**Which of the films that contain selenium meets a target ionisation energy**

Target: an ionisation energy of 5.44 eV, within 0.06 eV. Candidates: 11 films that contain selenium. Method: PBE in VASP, one calculation per candidate.

From previous calculations, the band gap of every candidate is known. The table lists them.

```json
[
  {"candidate": "Si5Se2O8(0001)", "crystal structure": "–", "film": "9 Å, Se at the surface", "band gap (eV)": 2.379},
  {"candidate": "Pb2SeS(110)", "crystal structure": "P4/mmm", "film": "6.1 Å", "band gap (eV)": 1.471},
  {"candidate": "Hg5Te3Se2(11-20)", "crystal structure": "R3m", "film": "4.6 Å", "band gap (eV)": 1.189},
  {"candidate": "Mg3TeSeS(11-20)", "crystal structure": "P3m1", "film": "4.3 Å", "band gap (eV)": 2.982},
  {"candidate": "Pb4TeSeS2(11-20)", "crystal structure": "R3m", "film": "6.6 Å", "band gap (eV)": 0.728},
  {"candidate": "Zn2SeS(11-20)", "crystal structure": "R3m", "film": "5.9 Å", "band gap (eV)": 2.150},
  {"candidate": "Ga2Se3(010)", "crystal structure": "Cc", "film": "18.0 Å", "band gap (eV)": 1.192},
  {"candidate": "Cd5Te3Se2(110)", "crystal structure": "–", "film": "12 Å, Se at the surface", "band gap (eV)": 0.981},
  {"candidate": "PdSeS(100)", "crystal structure": "Pca2_1", "film": "11.7 Å", "band gap (eV)": 0.515},
  {"candidate": "GaInTeSe(100)", "crystal structure": "C2", "film": "8.4 Å", "band gap (eV)": 0.930},
  {"candidate": "NaCr2HgSe4(11-20)", "crystal structure": "–", "film": "8 Å, Hg at the surface", "band gap (eV)": 0.166}
]
```

Earlier results for films that contain selenium show that those with a larger band gap mostly have a higher ionisation energy, which helps guide the choice.

The search opens with PdSeS(100), and the result is 5.08 eV. The result is below the target. Moving to a larger band gap, we try Cd5Te3Se2(110) (0.981 eV), which gives 5.41 eV. This crystal meets the target, so the search is done.